This memo sets out a search for the pressure giving ZnInCuSb2 (Pmmm) a lattice parameter c of 9.0222 Å within 0.0100 Å, using r2SCAN calculations in the unnamed code. Only the settings 0, 1.5, 3 and 6 GPa are available for calculation.

A first calculation at 0 GPa yields 9.2348 Å. The result stands too high, and pressure usually shortens the lattice parameters. On that basis 3 GPa is chosen next and gives 9.1193 Å. A straight line through the last two runs reaches the target at about 5.5 GPa. The nearest available setting is 6 GPa, which gives 9.0271 Å. That lies within tolerance, and no further runs are needed.